# Finding the share of Na replaced by K that gives Na3Sb (P6_3/mmc) a target lattice parameter a

Runs with PET-OMAD-S in UPET are used to find the share of Na replaced by K at which the lattice parameter a of Na3Sb (P6_3/mmc) equals 5.944 Å within 0.007 Å. Calculations are available only at the following settings: 0, 16.7, 66.7, 83.3 and 100 %.

A first calculation at 100 % yields 6.011 Å. Starting at an extreme setting gave a value above the target. The remaining candidates therefore all lie on one side, and 66.7 % is tried next. The result is 5.925 Å.

With the target between the values at 66.7 % and 100 %, the setting 83.3 % is tried. It yields 5.962 Å. Neither 66.7 % nor 83.3 % gives a result within the tolerance, although the target of 5.944 Å falls between them and no setting lies in between. Of the two, 83.3 % comes closer, with 5.962 Å. A straight line through both results meets the target at roughly 75 %.